**Which of the crystals of space group R3m has the desired effective electron mass?**

Here, 10 crystals of space group R3m are candidates for an effective electron mass of 0.196 mₑ, with a tolerance of 0.010 mₑ. Their effective electron masses are calculated singly with PBE, run in ABINIT, until one fits. Previous calculations have established the band gap of all the candidates, which are summarised in the table below.

```
candidate   band gap (eV)
ScInN2              1.239
Al3Ga2As5           0.853
Mg2AsF              0.986
LiGaS2              1.273
Al5As2P3            1.387
AlGa2In2P5          0.837
Al4AsP3             1.347
GaInCdO4            0.591
MgPbSeS             0.838
NaLiBrCl            4.461
```

Earlier results for crystals of space group R3m show that those with a larger band gap mostly also have a larger effective electron mass, and this guides the choice among the candidates.

The first calculation, for Al5As2P3, yields 0.332 mₑ.

Too high, then. Moving to a smaller band gap leads to AlGa2In2P5 (0.837 eV), for which the calculation returns 0.089 mₑ.

A linear estimate from the last two results gives a band gap of about 1.079 eV. Mg2AsF is nearest among those left. Its band gap is 0.986 eV, and it gives 0.121 mₑ.

Since the value is too low, the next candidate should have a larger band gap. Al4AsP3, with 1.347 eV, gives 0.330 mₑ.

Linear estimation gives a band gap of about 1.116 eV for the target. Among the candidates left, ScInN2 lies nearest at 1.239 eV, and its result is 0.201 mₑ.

With this value close to 0.196 mₑ, the search has found its crystal after five runs.